# LaGa2 (P6/mmm): density against biaxial strain in the (11-20) plane

Which biaxial strain in the (11-20) plane gives LaGa2 (P6/mmm) a density of 6.859 g/cm³, to within 0.020 g/cm³? Calculations with PBEsol in GPAW 26.7.0 are used to find out. Consider only -3.6, -2.4, -1.2 and 0 %, since runs at any other setting are not possible here.

Start with 0 %. The result is 6.622 g/cm³.

The current result is too low. It is known that stretching a crystal usually lowers its density. The search therefore moves to -1.2 %, which gives 6.743 g/cm³.

A linear estimate based on the last two runs gives about -2.4 %. At -2.4 %, the nearest available setting, the result is 6.867 g/cm³.

Since this agrees with the target 6.859 g/cm³ within the tolerance, the search stops here.